The question is at which strain along [11-20] under uniaxial stress the volume per atom of TaB2 (P6/mmm) reaches 9.174 Å³, within 0.010 Å³. I answered it with MS2 calculations in VASP 6.6.1. Settings other than 0, +1.2, +2.4 and +3.6 % cannot be run.

At 0 %, the first run gives 9.047 Å³. The value so far is too low. Since stretching a crystal usually gives it more volume, the next run was +1.2 %, which gave 9.102 Å³. The linear estimate from the last two runs is about +2.8 %. The closest setting available is +2.4 %, giving 9.155 Å³. The value moved toward the target but did not reach it. At +3.6 %, further along, it is 9.204 Å³. The search ends without a setting inside the tolerance. +2.4 % and +3.6 % are neighbours, and 9.174 Å³ falls between their results, yet both miss it. +2.4 % comes closest with 9.155 Å³. Interpolating linearly between the two gives about +2.9 % for 9.174 Å³.